The question is which of 12 crystals that contain carbon has a Young's modulus of 40.09 GPa, within 10.00 GPa. We calculate the Young's modulus with PET-OMat-S in UPET, one candidate at a time. So before starting, here is the formation energy of each candidate, as found in earlier calculations.

| candidate | structure | formation energy (eV/atom) |
|---|---|---|
| ZrTiWC2 | R3m | -0.60 |
| SiC | wurtzite | -0.26 |
| NbCr3C4 | Pmmm | 0.04 |
| TiVC2 | P4/mmm | -0.68 |
| Hf3Nb2C2N3 | Imm2 | -1.23 |
| HfCr4C5 | R-3m | -0.03 |
| Mn3In2Re3C2 | P-4m2 | 0.18 |
| CdSiTeC | R3m | 0.60 |
| TiSiC2 | P-4m2 | -0.04 |
| Zr4Al2CN | P-3m1 | -0.92 |
| TaVCN | Pmn2_1 | -0.75 |
| NbCr2RuC2 | P4mm | 0.09 |

Among crystals that contain carbon, a higher formation energy has mostly gone with a lower Young's modulus in earlier results, so we can use the formation energy as a guide.

1. The first candidate is TaVCN, which gives 477.92 GPa.
2. We're over the target, so the next candidate should have a higher formation energy. CdSiTeC has 0.60 eV/atom, and it comes out at 44.16 GPa.

So this crystal is the match, and the search ends after two runs.